This search varies the pressure for Nb (bcc). The target is a Drude plasma energy of 9.642 eV, give or take 0.030 eV. The calculations use PBEsol in Quantum ESPRESSO. Runs are possible only at 0, 3, 6, 9 and 12 GPa.

We start at 0 GPa. The result is 9.376 eV. The first run sat at the edge of the available settings. Its value came out too low. All remaining candidates lie on one side, and 6 GPa is next. It yields 9.662 eV. The tolerance is met, so the search ends. It took two runs in total. Interpolated, the point where the value equals 9.642 eV lies near 5.58 GPa.